In this section I look for the biaxial strain in the (0001) plane that brings the density of Zr3Mo2N5 (R-3m) to 7.87 g/cm³, within 0.01 g/cm³, with calculations done in UPET at the PET-MAD-S 1.6 level. Only the settings -1.5, -1, -0.5 and 0 % were available for the runs.

I started with a run at −0.5 %, which gives 7.91 g/cm³. Physics gives a clear hint here: stretching a crystal usually lowers its density. With the value too high, the next setting to try was 0 %, and it produced 7.87 g/cm³. This value is sufficiently close to the target, and so no further runs were needed.